Tuning the minimum direct gap of BaSiO3 (Amm2) by biaxial strain in the (001) plane

At which biaxial strain in the (001) plane does BaSiO3 (Amm2) have a minimum direct gap of 3.463 eV, to within 0.030 eV? We address this with PBEsol calculations in VASP. Runs were possible only at the settings -2, -1, 0, +1 and +2 %.

We begin at +1 %. The result is 3.275 eV. The value is too low. A single run cannot show the trend, so we also run at 0 %. That gives 3.412 eV. Moving further in the same direction, we run at −1 %. It returns 3.541 eV. Between −1 % and 0 % there is no further setting to try. The target of 3.463 eV falls between their results, yet neither is close enough. Of the two, 0 % comes closest with 3.412 eV. A straight line through both results crosses the target at roughly −0.4 %.